For AlIn2N3 (P-3m1), the minimum direct gap should reach 1.097 eV, within 0.020 eV. The pressure needed is found with PBE in Quantum ESPRESSO. Calculations are available only at 0, 2, 4 and 8 GPa.

Starting at 8 GPa, the value is 1.245 eV. At the first setting, which lies at one end of those available, the value is too high. It follows that the next candidate is 2 GPa. This run gives 1.018 eV. A straight line through the last two runs reaches the target at about 4.1 GPa. The nearest available setting, 4 GPa, gives 1.096 eV. This is within the tolerance, so the search ends after three runs.